### Finding the share of Zr replaced by Hf that gives ZrN (rock salt) a chosen Debye temperature

The question is which share of Zr replaced by Hf brings the Debye temperature of ZrN (rock salt) to 667.1 K, within 8.0 K. Calculations with r2SCAN in VASP answer it. The available settings are 0, 25, 50, 75 and 100 %. No others can be run.

The search starts at 75 %. The result is 538.7 K. The result lies below the target. With one point, the trend is unknown. The next run, at 100 %, gives 510.9 K. The last step went the wrong way. The next run is at 25 %, on the other side. It gives 616.3 K.

The last step went the right way, but not far enough. The next run goes further, to 0 %. It gives 672.3 K. The result lies within the tolerance. No further runs are needed. By interpolation, the setting for exactly 667.1 K is about 2.3 %.